This experiment searches 14 crystals that contain boron for a volume per atom of 27.94 Å³, allowing 0.50 Å³ either way. Each candidate is calculated separately with r2SCAN, using VASP 6.6.1.

The mean atomic mass of each candidate is already known and is listed below.

| candidate | structure | mean atomic mass (u) |
|---|---|---|
| LaYB4C4 | P4/m | 31.91 |
| Al3InBAs5 | R3m | 58.12 |
| In2BBi2P | I-4m2 | 114.90 |
| NaBO2 | I-42d | 16.45 |
| HfB2 | P6/mmm | 66.70 |
| GaB5As6 | Pmm2 | 47.78 |
| AlInB2N4 | Cm | 27.43 |
| GaB2As3 | P3m1 | 52.68 |
| GaB2SbAs2 | P3m1 | 60.49 |
| Sc2Al3B3N8 | Pm | 19.71 |
| AlInFe4B4 | Cmmm | 40.84 |
| Hf5B4N | R-3m | 94.97 |
| BAs | R-3m | 42.87 |
| B3AsP2 | Imm2 | 28.22 |

The choice of candidates is guided by a trend seen in earlier results for crystals that contain boron: where the mean atomic mass is higher, the volume per atom is mostly larger as well.

AlInFe4B4 is calculated first, and its volume per atom is 9.74 Å³. Because the last result falls short of the target, Hf5B4N is taken next for its higher mean atomic mass of 94.97 u. Its result is 13.44 Å³. The value is too low, so the search turns to a higher mean atomic mass: In2BBi2P, at 114.90 u, gives 27.98 Å³. The deviation is within the tolerance. The crystal sought has therefore been found after three runs.